Which strain along [0001] under uniaxial stress brings the uniaxial stress of Ti5Al2C3 (R-3m) to 1.935 GPa? We accept results within 0.300 GPa. Each run is done with UPET at the PET-MAD-S 1.6 level. The list of possible settings is fixed: -1, -0.5, +0.5 and +1 %. Runs at other settings are not possible.

Run 1 is at −1 % and gives −2.734 GPa. The last result is too low. The relevant physics is that more stretching needs more tensile stress. +0.5 % lies on the side this suggests. Its result is 1.297 GPa.

The last step went the right way but not far enough. The next run is further on, at +1 %. It gives 2.598 GPa. None of the available settings hits the target of 1.935 GPa. It sits between the results for the adjacent settings +0.5 % and +1 %. Both are outside the tolerance. Of the two, +0.5 % is closer, with 1.297 GPa. Linear interpolation reaches the target at about +0.75 %.

All runs from this page are collected here. They appear in the order they were made.

| strain (%) | uniaxial stress (GPa) |
|---|---|
| −1 | −2.734 |
| 0.5 | 1.297 |
| 1 | 2.598 |